## How to screen crystals of space group P3m1 for a target bulk modulus

This search goes through 13 crystals of space group P3m1 to find one with a bulk modulus of 126.1 GPa, within 6.0 GPa. The bulk modulus is calculated with SevenNet-l3i5 in SevenNet, one candidate at a time.

Earlier calculations give the mean nearest-neighbour distance of each candidate, listed in the table below.

\begin{tabular}{lr}
\hline
candidate & mean nearest-neighbour distance (Å) \\
\hline
CoCuPt & 2.538 \\
TaNbSi3C5 & 1.951 \\
Ga6As5P & 2.457 \\
Al3AsPN & 2.161 \\
MgZn2SeS2 & 2.389 \\
Ga2InAs2N & 2.259 \\
GaCuS2 & 2.256 \\
Mg4SiSnO8 & 1.878 \\
In3AsP2 & 2.593 \\
MgCd2Hg3S6 & 2.556 \\
CoRh & 2.529 \\
Cd6TeS5 & 2.585 \\
Si5GeSn2 & 2.455 \\
\hline
\end{tabular}

Earlier results for crystals of space group P3m1 show that those with a larger mean nearest-neighbour distance mostly have a lower bulk modulus. We can use this to guide the choice.

First on the list is MgCd2Hg3S6, which gives a bulk modulus of 50.0 GPa. This is too low, so a crystal with a smaller mean nearest-neighbour distance is taken next: Ga2InAs2N, with 2.259 Å. It gives 63.2 GPa. That falls short, so the next candidate is TaNbSi3C5, with a smaller mean nearest-neighbour distance of 1.951 Å. Its result is 192.8 GPa. A straight line through the last two results puts the target at a mean nearest-neighbour distance of about 2.110 Å. Among the crystals left, Al3AsPN comes nearest (2.161 Å), and it gives 81.0 GPa. After four runs, it is time to take stock. The rule behind the search, together with the results we have, places the wanted mean nearest-neighbour distance between 1.951 Å and 2.161 Å. No candidate that is still untried lies in that range. Of everything computed, Al3AsPN came nearest, at 81.0 GPa.